# The biaxial strain in the (11-20) plane at which Zn2SiSnO6 (R3) reaches a given minimum direct gap

Let us ask at what biaxial strain in the (11-20) plane the minimum direct gap of Zn2SiSnO6 (R3) equals 2.70 eV, allowing a tolerance of 0.03 eV. The answer comes from calculations with r2SCAN, made in the unnamed plane-wave code. For this question the available settings are 0, +1.2, +2.4 and +3.6 %, and the answer must be drawn from among them.

A first calculation at +3.6 % yields 2.28 eV. A value that is too low at the very edge of the range leaves only one side to search. Of the settings on that side, +1.2 % comes next. It gives 2.68 eV. The target of 2.70 eV is thus met within the tolerance, and the search ends.